This section traces a search for the biaxial strain in the (10-10) plane at which the minimum direct gap of AlN (wurtzite) equals 5.23 eV, within 0.01 eV, based on TPSSh calculations performed in VASP. The geometries were taken from an earlier relaxation with r2SCAN. No settings other than -3.6, -2.4, -1.2 and 0 % were considered in the runs.

Starting at 0 %, the result is 5.07 eV. Starting from an end setting, the search obtained a value below the target, so only settings on the opposite side remain under consideration. Of these, -1.2 % is taken next and gives 5.16 eV. A straight line through the last two runs reaches the target at about -2.1 %. The nearest available setting is -2.4 %, which gives 5.24 eV. This meets the target of 5.23 eV within the tolerance, which concludes the search after three runs.